A crystal with a lattice parameter a of 5.4597 Å within 0.0400 Å is sought among 9 crystals with the half-Heusler structure. The calculations, performed one candidate at a time, employ MS2 in VASP. The following table gives the known mean atomic mass for all candidates.

<table>
<tr><th>candidate</th><th>mean atomic mass (u)</th></tr>
<tr><td>CoMoSi</td><td>61</td></tr>
<tr><td>AlCuIr</td><td>94</td></tr>
<tr><td>CoNiSi</td><td>49</td></tr>
<tr><td>AlCuRu</td><td>64</td></tr>
<tr><td>AlCoCu</td><td>50</td></tr>
<tr><td>ZrPdSn</td><td>105</td></tr>
<tr><td>HfCoSi</td><td>89</td></tr>
<tr><td>ZrPtSn</td><td>135</td></tr>
<tr><td>CoSiGe</td><td>53</td></tr>
</table>

The choice of the next candidate is informed by earlier results for crystals with the half-Heusler structure, in which the lattice parameter a tends to be larger where the mean atomic mass is higher.

1. For the first candidate, ZrPtSn, the calculation yields 6.3399 Å.
2. This result is too high, so a crystal with a lower mean atomic mass is chosen next: AlCuRu, with a mean atomic mass of 64 u. It gives 5.6014 Å.
3. A linear estimate places the target at a mean atomic mass of about 50 u. Among the candidates still available, AlCoCu (50 u) lies nearest and returns 5.4519 Å.

Its result meets the target of 5.4597 Å, so this is the crystal that was looked for.